Shear modulus across crystals of two elements: searching for a target value

Out of 9 crystals of two elements, the goal is one with a shear modulus of 10.71 GPa, within 1.00 GPa. Candidates are calculated one after another with PBE+D3(BJ) in ABINIT. The volume per atom of every candidate is available from previous calculations, listed below.

| candidate | structure | volume per atom (Å³) |
|---|---|---|
| RbF | CsCl type | 19.97 |
| MgCl2 | CdI2 type | 22.17 |
| RbF | zinc blende | 30.51 |
| ZnO | zinc blende | 12.02 |
| RbF | rock salt | 23.04 |
| MgBr2 | CdI2 type | 26.42 |
| ZnO | rock salt | 9.88 |
| MgI2 | CdI2 type | 33.51 |
| ZnO | wurtzite | 12.03 |

Earlier results for crystals of two elements show that those with a larger volume per atom mostly have a lower shear modulus. That is a useful guide when choosing the next candidate.

The calculation for MgCl2, the first candidate, gives 12.71 GPa. Too high. A larger volume per atom should help, so RbF (rock salt) is next, with a volume per atom of 23.04 Å³, and it gives 13.91 GPa. That goes against the rule of thumb: RbF (rock salt) is further from the target, so the volume per atom alone doesn't decide it. We are above the target, so I chose MgBr2, which has a larger volume per atom (26.42 Å³). The calculation gives 11.52 GPa. So this crystal is the one, found after three runs.